Which of the 9 films that contain carbon reaches an electron affinity of 4.68 eV, within 0.08 eV, follows from calculations with PBE in Quantum ESPRESSO, run for one candidate at a time. For each candidate, the band gap is already known from earlier calculations:

| candidate | crystal structure | film | band gap (eV) |
|---|---|---|---|
| In2CS(11-20) | R3m | 3.8 Å | 1.030 |
| VGaC2(10-10) | P6_3mc | 5.7 Å | 0.578 |
| LiBC(11-20) | P6_3/mmc | 5.5 Å | 0.811 |
| SiC2(11-20) | P3m1 | 5.9 Å | 0.394 |
| MgCO3(110) | Pnma | 4.7 Å | 4.069 |
| HfTi2Si3C6(010) | Cm | 9.7 Å | 0.672 |
| Cs2PdC2(11-20) | P-3m1 | 8.6 Å | 0.813 |
| Si5C(11-20) | P3m1 | 3.6 Å | 0.641 |
| SiSn2C(11-20) | P3m1 | 7.8 Å | 0.456 |

The search relies on a trend from earlier results for films that contain carbon: where the band gap is larger, the electron affinity is mostly smaller.

The first result, for SiSn2C(11-20), is 4.24 eV. Too low. A candidate with a smaller band gap follows, namely SiC2(11-20) at 0.394 eV, and yields 4.68 eV. This crystal is the one the search looks for, so the search stops here.